Candidates: 12 crystals that contain ruthenium. Wanted: a Debye temperature of 321 K, tolerance 10 K. The Debye temperature is computed candidate by candidate with PBEsol in the unnamed code. Table of mean nearest-neighbour distances, one per candidate, from earlier calculations:

```
candidate	mean nearest-neighbour distance (Å)
IrRuSiGe (P4mm)	2.54
NiCu2Ru (I4/mmm)	2.54
ScRu (CsCl type)	2.74
Ti5Ru4W (P4/mmm)	2.65
Ti2CuRu (P4mm)	2.56
RuP2 (Pnnm)	2.27
NbGaRhRu (P4mm)	2.61
NbRuSi (half-Heusler)	2.54
Al3Ru3W2 (P-6m2)	2.66
In2Ru (P4/mmm)	2.72
Ti3Al2RuN2 (P3m1)	2.23
Al3NiCuRu (P3m1)	2.51
```

Guide for this search: among crystals that contain ruthenium, those with a larger mean nearest-neighbour distance mostly have a lower Debye temperature. This comes from earlier results.

Starting candidate: NiCu2Ru, with 378 K.

That is too high. Next comes a crystal with a larger mean nearest-neighbour distance: NbGaRhRu, at 2.61 Å. It gives 373 K.

The result is above the target. Al3Ru3W2 has a larger mean nearest-neighbour distance (2.66 Å) and is tried next. It gives 356 K.

The value is too high, so the search moves to a larger mean nearest-neighbour distance. In2Ru has 2.72 Å, and its result is 318 K.

This is the crystal the search was for. The search ends.